This example searches 11 crystals of four elements for a formation energy of -2.82 eV/atom, within 0.07 eV/atom. Using SIESTA 5.4.2 with PBEsol, we calculate the candidates one by one.

We begin with what is already known. Earlier calculations provide the volume per atom for every candidate, and these values are collected here.

| candidate | structure | volume per atom (Å³) |
|---|---|---|
| CsRbLi4Cl6 | C2/m | 23.374 |
| MgGaInO4 | R3m | 11.895 |
| MgZnSn2O6 | Cm | 12.126 |
| CaMgCuS3 | P-62m | 20.461 |
| AlGa2InSe6 | R3 | 22.509 |
| Hf2SiGeO8 | Imm2 | 10.655 |
| In2CdSe3S | P1 | 27.154 |
| Al2GaSbAs2 | I-4m2 | 25.331 |
| LaSc6InN8 | C2/m | 12.371 |
| Ba2NiWSe6 | Fm-3m | 24.357 |
| GaIn2AsP2 | Imm2 | 24.802 |

The choice is guided by earlier results for crystals of four elements. In these, a larger volume per atom mostly comes with a higher formation energy.

1. Our first choice is In2CdSe3S, and its formation energy turns out to be -0.58 eV/atom.
2. Too high. Hf2SiGeO8, with a smaller volume per atom of 10.655 Å³, comes next. It yields -2.79 eV/atom.

This matches the target within the tolerance, so this crystal is the one we were looking for.